## Effect of share of Co replaced by Ir on the density of CoSn (P6/mmm)

Calculations with PBEsol in the unnamed code locate the share of Co replaced by Ir that brings the density of CoSn (P6/mmm) to 12.592 g/cm³, within 0.300 g/cm³. The computed data cover only the settings 0, 33.3, 66.7 and 100 %.

A first calculation at 33.3 % yields 10.530 g/cm³. The result falls short of the target, and a single run fixes no direction, so a trial at 100 % is made, giving 13.177 g/cm³. The target lies between the results at 33.3 % and 100 %, so 66.7 % is tried next, giving 11.906 g/cm³. Between the neighbouring settings 66.7 % and 100 %, the result passes 12.592 g/cm³, but neither setting comes within the tolerance. 100 % comes closest, with 13.177 g/cm³. A linear estimate puts the target at about 85 %.